The question for CuBr (zinc blende) is at which biaxial strain in the (111) plane its maximum zone-centre phonon frequency without LO shift reaches 130 cm⁻¹, within 1 cm⁻¹. We answer it with PET-MAD-S 1.6 calculations in UPET. The available settings are -1, 0, +1 and +2 %, and any answer must come from this list.

A first run at 0 % yields 137 cm⁻¹.

This is too high. A single run says nothing about which way the value moves, so we tried +1 % as well and got 134 cm⁻¹.

Taking a straight line through the last two runs, we expect the target near +2.3 %. The run at +2 %, the nearest setting available, gives 129 cm⁻¹.

This lies close enough to the target value of 130 cm⁻¹, so no further runs are needed.

Here is the full list of runs described in this section, in the order in which they were carried out.

| strain (%) | max. phonon at Γ, no LO shift (cm⁻¹) |
|---|---|
| 0 | 137 |
| 1 | 134 |
| 2 | 129 |